For Fe (fcc), the pressure is to be found at which the mean nearest-neighbour distance comes to 2.3980 Å, with a tolerance of 0.0030 Å. The runs are done with MACE-MPA-0 in MACE. The runs are restricted to 0, 4, 8 and 12 GPa.

The first run is made at 0 GPa, and 2.4418 Å is obtained. It is known that pressure usually brings the atoms closer together. With the current value too high, the search was therefore moved to 4 GPa, which gave 2.4115 Å. The last step went the right way but not far enough, so 12 GPa is tried next. It gives 2.3869 Å. About 8.4 GPa is obtained as a linear estimate from the last two runs. 8 GPa is the nearest setting available, and 2.3970 Å is found there. The result lies close enough to the target, and no further runs are needed. In total, four runs were made.